# Which of the crystals that contain tin had the wanted volume per atom

Among 13 crystals that contain tin, one was sought with a volume per atom of 14.6 Å³, within 0.6 Å³. The PW91 calculations, run in GPAW 26.7.0, took one candidate at a time. For each candidate, the mean atomic mass was known beforehand:

```
candidate	structure	mean atomic mass (u)
SnSb	rock salt	120.23
BaCaSn2O6	Fm-3m	51.08
MgSnN2	I-42d	42.76
GeSn	wurtzite	95.67
Tl2SnAs2S6	P-3	79.06
SiGe2Sn	P-4m2	73.01
K4SnTe4	P-43m	87.28
Si3Sn	R3m	50.74
SnO2	P4_2/nmc	50.24
SrSnO3	cubic perovskite	50.87
HfTiSn2O6	Amm2	55.98
Fe3Sn	Cu3Au type	71.56
MnRh2Sn	Heusler	94.87
```

For crystals that contain tin, earlier results suggested that a higher mean atomic mass usually meant a larger volume per atom, so the search followed that lead.

First came Si3Sn, and its volume per atom turned out to be 23.9 Å³.

The value was too high, pointing to a lower mean atomic mass. The next candidate, MgSnN2 with 42.76 u, gave 14.2 Å³.

This was the crystal in question, since its value lay within the tolerance of the target.